Which of 10 crystals that contain indium has a band gap of 1.7 eV, within 0.1 eV? We answer this by calculating the band gap of one candidate after another with GLLB-SC in GPAW 26.7.0. The geometries entering these calculations had been relaxed with PBEsol.

The mean atomic mass, known beforehand for all candidates, is given in the table below.

```
candidate	structure	mean atomic mass (u)
Al3InN4	C2/m	31
AlInP2	R3m	51
ScInN2	C2/m	47
InCuTe2	I-42d	108
Al2InN3	I-4m2	35
AlInAs2	I-42d	73
Ga3InP4	P-43m	56
Al3InAs4	Pm	62
Sc3InN4	C2/m	38
InF3	R-3c	43
```

Earlier results for crystals that contain indium show that those with a higher mean atomic mass mostly have a smaller band gap. This guides the choice of candidates.

1. We start with Al3InAs4, which gives 2.1 eV.
2. To lower the result, we select AlInAs2, with a higher mean atomic mass of 73 u. Its value is 1.7 eV.

It is the crystal that was looked for, and the search ends here.